One at a time, 9 crystals that contain tin are calculated with SevenNet-0 in SevenNet until one shows a longitudinal speed of sound of 4.8 km/s, within 0.1 km/s. The table below lists the mean atomic mass, already known, for each candidate.

| candidate | structure | mean atomic mass (u) |
|---|---|---|
| MgSiGeSnN4 | P1 | 37.47 |
| MoSnS4 | Imma | 57.15 |
| SnO2 | P3_221 | 50.24 |
| Zn4SiSnO8 | C2/m | 38.31 |
| Hg2SnF6 | P-31m | 70.43 |
| ZnCdGeSnO6 | R3 | 46.51 |
| Ca3SnO | Pm-3m | 50.99 |
| Ge2SnO6 | C2 | 40.00 |
| Si3Sn6Pb | Cm | 100.37 |

Since earlier results for crystals that contain tin show a higher mean atomic mass mostly going with a lower longitudinal speed of sound, the candidates are chosen accordingly.

The search starts with Zn4SiSnO8, which gives 6.4 km/s.

Too high a result calls for a higher mean atomic mass, and MoSnS4, with 57.15 u, gives 3.3 km/s.

By a linear estimate from the last two results, the target corresponds to a mean atomic mass of about 48.03 u. The closest remaining candidate, ZnCdGeSnO6 at 46.51 u, gives 4.8 km/s.

The crystal thus meets the target within the tolerance, and the search ended.